# Search over pressure for the target lattice parameter c of ReMoS4 (R3m)

We looked for the pressure at which the lattice parameter c of ReMoS4 (R3m) comes to 35.39 Å, allowing a tolerance of 0.09 Å. Each run used rev-vdW-DF2 in VASP. Calculations are available only at the following settings: 0, 1.5, 3 and 6 GPa.

A first calculation at 0 GPa yields 36.44 Å.
The value so far is too high. Since pressure usually shortens the lattice parameters, the next setting to try is 3 GPa, which gives 35.34 Å.
This is within the tolerance of the target, so the search stops here after two runs.
By interpolation between the runs, the value would equal 35.39 Å at roughly 2.86 GPa.